**Locating the biaxial strain in the (0001) plane at which Ti2AlN (P6_3/mmc) attains a given density**

To establish the biaxial strain in the (0001) plane that gives Ti2AlN (P6_3/mmc) a density of 4.265 g/cm³ (tolerance 0.010 g/cm³), a series of PBEsol calculations was performed with the unnamed code. Runs are available at -2.4, -1.2, 0, +1.2 and +2.4 % and at no other settings.

The search started at -1.2 %, where the value obtained was 4.482 g/cm³. The next setting, +1.2 %, was selected on physical grounds: the value so far was too high, and stretching a crystal usually lowers its density. This run gave 4.337 g/cm³. A linear estimate based on the last two runs places the target near +2.4 %. We therefore calculated at +2.4 %, the closest available setting, and obtained 4.266 g/cm³. The result is within the tolerance, and no further runs were needed. In total the search took three runs.